Among 12 crystals that contain nitrogen, I looked for one with a mean nearest-neighbour distance of 1.813 Å, within 0.030 Å. I calculated the mean nearest-neighbour distance with LDA in SIESTA 5.4.2, one candidate at a time. For all candidates the mean atomic mass was known beforehand, as listed here.

```
candidate          mean atomic mass (u)
AlB2N3 (Imm2)                      15.1
ZrNb3N4 (C2/m)                     53.2
VMoN2 (P-3m1)                      43.7
Y2PN (P4/mmm)                      55.7
YScN2 (P4/mmm)                     40.5
HfW3Mo2N6 (P-3m1)                  83.8
Co3N4 (Fd-3m)                      33.3
TaNbN2 (P3m1)                      75.5
Pb3SbN (Pm-3m)                    151.5
YScIn2N4 (R3m)                     52.4
AlGaAsN (P3m1)                     46.4
ScAlIn2N4 (R3m)                    44.7
```

For crystals that contain nitrogen, the earlier data suggest a pattern: the mean atomic mass and the mean nearest-neighbour distance mostly rise together. So when I needed a larger mean nearest-neighbour distance, I looked at candidates with a higher mean atomic mass.

First I calculated YScIn2N4 and got 2.296 Å. The result was above the target, so the next run was Co3N4, with its lower mean atomic mass of 33.3 u. It gave 1.804 Å. With this result within the tolerance, the search is over after two runs, and this is the crystal I was after.